Selecting crystals of space group Cmcm by their formation energy

Among 11 crystals of space group Cmcm, we searched for one with a formation energy of −1.653 eV/atom to within 0.100 eV/atom. Each candidate was calculated in turn with PBE+U as implemented in VASP. The following table lists the mean atomic mass, which is known for every candidate.

```
candidate    mean atomic mass (u)
La2YMn2O7                      49
GdMnIn4                       112
MnCrO3F2                       28
Mg2CoBiO6                      41
GdAl8Cd2Ir2                    76
CsMnAgO3                       57
Li2VOF4                        20
VZnFeO4                        34
CoAuPO4                        50
Gd2Al9RhRu2                    62
RbMnPbF7                       48
```

Among crystals of space group Cmcm, a higher mean atomic mass mostly goes with a higher formation energy, according to earlier results. We use this to guide the search.

The first candidate was Li2VOF4, with a formation energy of −3.054 eV/atom. With the result below the target, we turned to CsMnAgO3, whose mean atomic mass of 57 u is higher. It yielded −1.340 eV/atom. A straight line through the last two results puts the target at a mean atomic mass of about 50 u. Of the remaining candidates, CoAuPO4 comes nearest, at 50 u, and it gave −1.585 eV/atom. It is therefore the crystal that was looked for. The search required three runs.